This section determines the biaxial strain in the (111) plane for which the Poisson's ratio of InP (zinc blende) is 0.285 within 0.002. All runs use PBEsol in Quantum ESPRESSO. Runs are available at -1.5, -0.75, 0, +0.75 and +1.5 % and at no intermediate or further settings.

The first run, at −0.75 %, gives 0.301. Too high a value was obtained. With only one run the direction is unknown, so a second one is done at 0 %. It gives 0.292.

Drawing a straight line through the last two points puts the target near +0.58 %. The run at +0.75 %, the nearest available setting, gives 0.284. This is within the tolerance, so the search ends after three runs.